## The in-plane stress of LiAsO3 (R-3) as a function of biaxial strain in the (0001) plane, and where it meets the target

We want to find the biaxial strain in the (0001) plane at which LiAsO3 (R-3) has an in-plane stress of -6.2 GPa, within 0.6 GPa. The runs are done with PBEsol, using SIESTA. We should keep in mind that runs can only be made at the following settings: -1.6, -0.8, +0.8 and +1.6 %.

A first run at +1.6 % yields 5.7 GPa. The value so far is too high. Since more stretching needs more tensile stress, the next setting should lie on the side this indicates, and so we take -0.8 %, which gives -3.1 GPa. From a linear estimate based on the last two runs, the target should lie near -1.65 %. The run at -1.6 %, as close as the settings allow, gives -6.4 GPa. The result is close enough to the target of -6.2 GPa, and no further runs are needed.